# Search over biaxial strain in the (001) plane for a target minimum direct gap of Sr2HfTiO6 (Amm2)

The aim was to find the biaxial strain in the (001) plane at which the minimum direct gap of Sr2HfTiO6 (Amm2) reached 3.44 eV, within 0.01 eV. This was answered with r2SCAN calculations in the unnamed code. No runs were possible between or beyond the listed settings, which were -1.5, 0, +1.5 and +3 %.

The first run, at -1.5 %, gave 3.48 eV. After the first run at an extreme setting gave a value that was too high, the search was limited to settings on one side. The result for 0 % was 3.44 eV. The value lay within the tolerance, which ended the search.